At what strain along [010] under uniaxial stress does the uniaxial stress of Ga4In4Se7S (Pm) come to 1.194 GPa, within 0.200 GPa? Calculations with r2SCAN+D3(BJ) in VASP 6.6.1 answer this. Values exist only at -2.4, -1.2, +1.2 and +2.4 %, with no intermediate settings.

The first run, at +1.2 %, gives 0.874 GPa.

The result is too low, and because more stretching needs more tensile stress, the correction points toward +2.4 %. The run there gives 1.684 GPa. The target of 1.194 GPa falls between the results of the neighbouring settings +1.2 % and +2.4 %, and the search ends without a setting that meets it. Linear interpolation suggests about +1.7 %. Of the two, +1.2 % is closer, with 0.874 GPa.